**Finding the biaxial strain in its plane that gives B2PN (single layer) a chosen band gap**

At which biaxial strain in its plane does B2PN (single layer) have a band gap of 1.396 eV, within 0.020 eV? Calculations with AM05 in SIESTA 5.4.2 provide the answer. It is worth keeping in mind that the runs are limited to a fixed set of settings, namely -3, -1.5, 0, +1.5 and +3 %.

We start at 0 % and obtain 1.663 eV. Too high, then. To learn which way to go, a second run is made at +1.5 %, and it gives 1.774 eV. A straight line through the last two runs reaches the target at about -3.6 %. The nearest setting available is -3 %, which gives 1.401 eV. This is within the tolerance of the target, so the search ends here.